To find which of 13 films with (11-20) faces reaches a surface energy of 0.438 J/m² within 0.100 J/m², we ran PBE calculations in the unnamed code, one candidate at a time. Values of mean nearest-neighbour distance for all candidates were available from earlier calculations:

```json
[
  {"candidate": "InCuO2(11-20)", "crystal structure": "P6_3/mmc", "film": "6.7 Å", "mean nearest-neighbour distance (Å)": 1.9108},
  {"candidate": "ScSb3Te2Se(11-20)", "crystal structure": "R3m", "film": "8.3 Å", "mean nearest-neighbour distance (Å)": 2.7760},
  {"candidate": "HfNbCN(11-20)", "crystal structure": "R3m", "film": "6.4 Å", "mean nearest-neighbour distance (Å)": 2.1188},
  {"candidate": "Li2TaSbO6(11-20)", "crystal structure": "R-3", "film": "7.8 Å", "mean nearest-neighbour distance (Å)": 1.9249},
  {"candidate": "TiNb3N4(11-20)", "crystal structure": "P-6m2", "film": "5.9 Å", "mean nearest-neighbour distance (Å)": 2.0796},
  {"candidate": "Al2O3(11-20)", "crystal structure": "R-3c", "film": "7.2 Å", "mean nearest-neighbour distance (Å)": 1.8317},
  {"candidate": "YScInN3(11-20)", "crystal structure": "P3m1", "film": "6.7 Å", "mean nearest-neighbour distance (Å)": 2.1489},
  {"candidate": "CsKPtBr3Cl3(11-20)", "crystal structure": "R3m", "film": "11.2 Å", "mean nearest-neighbour distance (Å)": 2.6549},
  {"candidate": "HfTaNb2N4(11-20)", "crystal structure": "P3m1", "film": "7.5 Å", "mean nearest-neighbour distance (Å)": 2.1084},
  {"candidate": "MgZnSe2(11-20)", "crystal structure": "R3m", "film": "16.6 Å", "mean nearest-neighbour distance (Å)": 2.4865},
  {"candidate": "In4P3N(11-20)", "crystal structure": "R3m", "film": "10.2 Å", "mean nearest-neighbour distance (Å)": 2.4030},
  {"candidate": "MoC(11-20)", "crystal structure": "WC type", "film": "7.3 Å", "mean nearest-neighbour distance (Å)": 2.1160},
  {"candidate": "GaBP2(11-20)", "crystal structure": "P3m1", "film": "5.3 Å", "mean nearest-neighbour distance (Å)": 2.0381}
]
```

We used a trend from earlier results for films with (11-20) faces: those with a larger mean nearest-neighbour distance mostly have a lower surface energy.

First calculated was HfTaNb2N4(11-20), with a surface energy of 2.434 J/m². The value was above the target. We moved to a larger mean nearest-neighbour distance and took MgZnSe2(11-20) (2.4865 Å), which gave 0.359 J/m². That matched the target of 0.438 J/m², and no further crystals were checked.